### Search among point defects in crystals that contain iron for a given defect formation energy

Among 10 point defects in crystals that contain iron, one with a defect formation energy of 3.21 eV, within 0.10 eV, was sought by calculating candidates in sequence with SevenNet and SevenNet-0. The table below lists the maximum shift of a host atom of each candidate, taken from earlier calculations.

| candidate | crystal structure | defect | max. shift of a host atom (Å) |
|---|---|---|---|
| CsFeS2 | Immm | Fe vacancy, cell of 31 atoms | 0.171 |
| FeCo6Pt | P4/mmm | Pt vacancy, cell of 31 atoms | 0.087 |
| MnFeCo3Ni3 | R-3m | Fe-on-Co antisite, cell of 32 atoms | 0.052 |
| FeSi | P2_13 | Si vacancy, cell of 31 atoms | 0.127 |
| FePt3 | Cu3Au type | Pt vacancy, cell of 31 atoms | 0.058 |
| AlFe2B2 | Cmmm | Al vacancy, cell of 24 atoms | 0.074 |
| FeNiP | P-62m | Ni-on-Fe antisite, cell of 27 atoms | 0.109 |
| FePt | P4/mmm | Fe-on-Pt antisite, +1.6% biaxial strain in the (001) plane, cell of 32 atoms | 0.096 |
| Fe3N | P6_322 | Fe-on-N antisite, cell of 24 atoms | 0.280 |
| Li2Fe2AsP | P4mm | As vacancy, cell of 23 atoms | 0.135 |

Earlier results for point defects in crystals that contain iron show that those with a larger maximum shift of a host atom mostly have a higher defect formation energy, and I used this to guide the choice.

I began with the Fe-on-Co antisite in MnFeCo3Ni3, which gave -0.05 eV.

As the result was below the target, the next candidate needed a larger maximum shift of a host atom. The Fe-on-N antisite in Fe3N, with 0.280 Å, gave 3.25 eV.

This crystal is the one that was sought, and the search ended after two runs.